At what share of Sn replaced by Pb does the volume per atom of CsSnI3 (P4/mbm) reach 49.87 Å³, within 0.09 Å³? Calculations with PBE in Quantum ESPRESSO answer this question. The available runs are limited to 0, 25, 50, 75 and 100 %.

Starting at 75 %, we obtain 50.33 Å³. The first result is too high. A second run at 50 % is needed to see the trend, and it gives 49.85 Å³. The tolerance is satisfied. The search therefore ends. An interpolation between the runs places the exact value of 49.87 Å³ near 51.0 %.